# Search over strain along [100] under uniaxial stress for a target transverse strain of Cu2HgGeS4 (I-42m)

Calculations with r2SCAN+D3(BJ)+SOC in the unnamed plane-wave code were used to find at which strain along [100] under uniaxial stress the transverse strain of Cu2HgGeS4 (I-42m) came to 0.77 %, within 0.08 %. Runs were possible only at -2, -1, +1 and +2 %.

The first calculation was done at +1 % and gave -0.41 %.

At this point the result was too low. It is known that a crystal that is stretched in one direction usually shrinks across it, so the search moved to -1 %. This gave 0.41 %.

From the last two runs, a linear estimate placed the target near -1.9 %. The closest setting that could be used was -2 %, where the value was 0.82 %.

The result matched the target of 0.77 % within the tolerance, and no further runs were made.